For GaIn3Se3S (P3m1), the biaxial strain in the (0001) plane is varied until the mean nearest-neighbour distance is 2.5782 Å within 0.0010 Å. Each run is a PBE+D3(BJ) calculation in VASP 6.6.1. We can run at -2.4, -1.6, -0.8 and 0 %, nothing in between.

A first calculation at 0 % yields 2.5846 Å. Current result too high, and stretching a crystal usually moves its atoms apart, so the search moves to -1.6 %. Result: 2.5708 Å. A straight line through the last two runs reaches the target at about -0.74 %. The nearest available setting is -0.8 %, which gives 2.5776 Å. Target reached within the tolerance after three runs, so no further runs are needed.